**Screening crystals of space group C2/c by formation energy**

Here we go through 12 crystals of space group C2/c, calculating the formation energy of one at a time with PBE in the unnamed plane-wave code, until one reaches -2.6252 eV/atom within 0.1000 eV/atom.

The volume per atom of each candidate is known from previous calculations and is given in the table.

| candidate | volume per atom (Å³) |
|---|---|
| CaGa4O7 | 14.0 |
| Hf4Ta2In5 | 21.8 |
| Ba2MnO3 | 18.2 |
| Li2PdO2 | 10.9 |
| YScAlN3 | 11.8 |
| ScTaO4 | 11.3 |
| ScNbO4 | 11.3 |
| TiVO4 | 10.4 |
| ScAlO3 | 9.7 |
| Zr2PtSnS8 | 23.2 |
| Sr2Ca | 50.3 |
| Cr2Cl5 | 23.1 |

Among crystals of space group C2/c, a larger volume per atom has in earlier results mostly gone with a higher formation energy, and we use this to pick the next candidate.

First we calculate Hf4Ta2In5 and obtain -0.0408 eV/atom.

We need a lower value, so we choose TiVO4 with its smaller volume per atom of 10.4 Å³. It gives -2.6604 eV/atom.

This crystal is the one we were looking for.